The goal is a substitution energy of -1.9 eV, within 0.3 eV, among 14 nitrogen-doped crystals. We calculate candidates one by one with PBEsol in VASP.

We start from the change in volume per atom of each candidate, which earlier calculations provide. These values appear in the table below.

```
candidate  crystal structure                                                                defect  change in volume (%)
Re2C                P6_3/mmc                                             N-doped, cell of 24 atoms                -0.116
MgZnCdO3                P3m1                                             N-doped, cell of 24 atoms                 0.088
HfZn2O4               spinel                                             N-doped, cell of 28 atoms                 0.132
Si4GeC3                 Pmm2                                             N-doped, cell of 32 atoms                 0.199
ZrSi3O8                   C2                                             N-doped, cell of 24 atoms                 2.233
SiC5                    P3m1  N-doped, +0.75% biaxial strain in the (0001) plane, cell of 54 atoms                -0.098
CaC2                    C2/c                                             N-doped, cell of 24 atoms                -2.108
Nb2CS               P6_3/mmc                                             N-doped, cell of 32 atoms                -0.200
Li2Fe2CS                P4mm                                             N-doped, cell of 24 atoms                -0.887
SnO2                P4_2/mnm                                             N-doped, cell of 24 atoms                 0.986
Mg3Zn5O8                  Pm                                             N-doped, cell of 32 atoms                -0.085
YAgO2               P6_3/mmc                                             N-doped, cell of 32 atoms                 0.285
Cu7AgO4                 P2/m                                             N-doped, cell of 24 atoms                -0.352
LiGaO2                  R-3m                                             N-doped, cell of 28 atoms                 0.852
```

The choice of candidates follows earlier results for nitrogen-doped crystals, in which those with a larger change in volume per atom mostly show a higher substitution energy.

We begin with N-doped SnO2 and obtain a substitution energy of 4.5 eV. Too high, so we pick N-doped Li2Fe2CS, with a smaller change in volume per atom of -0.887 %, and get -0.9 eV. The result is too high. Next comes N-doped CaC2, whose change in volume per atom is smaller at -2.108 %, and it yields -1.8 eV. So this crystal is the one we look for, found after three runs.